The task is to find, among 8 films that contain aluminium, one with an ionisation energy of 5.0 eV, within 0.1 eV. Candidates are calculated one by one with PBE in CP2K 2026.2. We start from earlier calculations of the band gap. The table gives it for every candidate.

| candidate | crystal structure | film | band gap (eV) |
|---|---|---|---|
| GaAlP2(100) | P-4m2 | 9.7 Å | 1.0 |
| AlInP2(11-20) | R3m | 4.0 Å | 2.2 |
| KAlClF3(100) | – | 7 Å, Cl at the surface | 5.1 |
| Al2GaP3(010) | Imm2 | 11.7 Å | 1.4 |
| YSc2Al2N5(100) | C2/m | 18.4 Å | 0.6 |
| AlGaIn2N4(11-20) | P3m1 | 6.7 Å | 1.0 |
| AlGa4As5(010) | Cm | 6.1 Å | 0.4 |
| Al2AsP(11-20) | R3m | 4.0 Å | 2.1 |

Earlier work on films that contain aluminium links band gap to ionisation energy. A larger band gap mostly comes with a higher ionisation energy. The choice of candidates follows this.

For the first candidate, AlGaIn2N4(11-20), the ionisation energy is 5.5 eV.

This is too high. The next candidate should have a smaller band gap. AlGa4As5(010), at 0.4 eV, gives 5.0 eV.

This crystal meets the target. No further candidates are needed.